The aim is to find the biaxial strain in its plane giving MgZnAsCl (single layer) a band gap of 1.730 eV, accurate to 0.010 eV. Each run is a GLLB-SC calculation in GPAW. The geometries used here come from an earlier relaxation with PBE. Only the settings -0.5, 0, +0.5 and +1 % are available for runs.

We start at 0 %, which gives 1.750 eV. Too high, then, and with one run there is no telling which direction helps. A run at +0.5 % follows and yields 1.791 eV. The direction was wrong. A run on the other side, at −0.5 %, gives 1.698 eV. The target of 1.730 eV sits between the values for the adjacent settings −0.5 % and 0 %, and neither lies within the tolerance. The search therefore stops with no setting found. The best of the two is 0 %, at 1.750 eV, and linear interpolation suggests the target would be reached at about −0.19 %.

The runs mentioned on this page are tabulated below in the sequence they were done.

| strain (%) | band gap (eV) |
|---|---|
| 0 | 1.750 |
| 0.5 | 1.791 |
| −0.5 | 1.698 |